Goal: a mean nearest-neighbour distance of 2.603 Å ± 0.020 Å for Pt (fcc), by varying the share of Pt replaced by Ni. Calculations: r2SCAN+rVV10, the unnamed code. The calculations can be run at 0, 50, 75 and 100 % and at no other setting.

A first run at 100 % yields 2.451 Å. With the extreme setting the value is too low, which leaves settings on one side only. 75 % comes next and gives 2.552 Å.

Not far enough yet. Further on, at 50 %, the result is 2.609 Å. This lies within the tolerance. Done after three runs.